The share of Sn replaced by W at which SnO2 (rutile) has the wanted mean nearest-neighbour distance

The question is which share of Sn replaced by W gives SnO2 (rutile) a mean nearest-neighbour distance of 2.0319 Å, to within 0.0050 Å. I answered it with PBE calculations in Quantum ESPRESSO 7.5. Runs are only available at 0, 25, 75 and 100 %.

A first run at 0 % gives 2.0899 Å. The value from the first run, at the edge of the available settings, is too high. That leaves one direction only, and 75 % gives 2.0184 Å.

With the target between the runs at 0 % and 75 %, the next run is at 25 %, giving 2.0338 Å. That is within the tolerance, so the search stops here. Interpolated, the exact value 2.0319 Å falls at about 31.2 %.

All runs, in the order they were made:

| share replaced (%) | mean nearest-neighbour distance (Å) |
|---|---|
| 0 | 2.0899 |
| 75 | 2.0184 |
| 25 | 2.0338 |